At which strain along [001] under uniaxial stress does the minimum direct gap of Si2GeO6 (C222) reach 4.273 eV, within 0.005 eV? This was determined with vdW-DF-cx calculations in SIESTA. Only the settings -0.8, 0, +0.8 and +1.6 % were accessible in the calculations.

Starting at 0 %, the calculation yields 4.350 eV.

This is above the target, and since a single run does not show which direction to take, a second run follows at -0.8 %, giving 4.381 eV.

From a straight line through the two most recent results, the target should be met at roughly +1.99 %. At +1.6 %, the nearest available setting, the result is 4.276 eV.

Since this is within the tolerance, no further runs are needed, and the search is complete after three runs.